Log: screening crystals of space group F-43m that contain selenium by mean nearest-neighbour distance

I am searching 9 crystals of space group F-43m that contain selenium for a mean nearest-neighbour distance of 2.420 Å, within 0.010 Å, calculating one candidate at a time with PBE in VASP. Known beforehand for all candidates: the mean atomic mass, as follows.

| candidate | mean atomic mass (u) |
|---|---|
| GaMo4Se8 | 83.5 |
| AlMo4Se8 | 80.2 |
| Ta4AlTe4Se4 | 121.3 |
| SrTiSnPbSe6 | 93.5 |
| Ta4GaTe4Se4 | 124.6 |
| RbSe4I | 88.0 |
| Be4TeSe7 | 59.7 |
| CaY4CdSe8 | 81.4 |
| SrCrCdBiSe6 | 93.5 |

For crystals of space group F-43m that contain selenium, earlier results suggest that when the mean atomic mass is higher, the mean nearest-neighbour distance is mostly larger as well. That guides my next pick.

For RbSe4I, the first candidate, the result is 3.057 Å. The result is above the target, so I picked Be4TeSe7, with a lower mean atomic mass of 59.7 u. Result: 2.272 Å. Below target. Next candidate: AlMo4Se8, mean atomic mass 80.2 u, which is higher. It gives 2.455 Å. The search turns up nothing further. What I have so far, together with the rule behind the search, places the wanted mean atomic mass between 59.7 u and 80.2 u. I have no untried candidate in that range. My closest result remains 2.455 Å, for AlMo4Se8.